Calculations with r2SCAN (VASP 6.6.1) are used to find the strain along [0001] under uniaxial stress that brings the mean nearest-neighbour distance of TeO3 (R-3c) to 1.910 Å, within 0.001 Å. Calculations are available only at the following settings: -1.5, 0, +1.5 and +3 %.

At +1.5 %, the initial calculation yields 1.917 Å.

It is known that stretching a crystal usually moves its atoms apart. As the value so far is too high, the search moves to −1.5 %, which gives 1.911 Å. As this is within tolerance of the target value, no further runs are needed.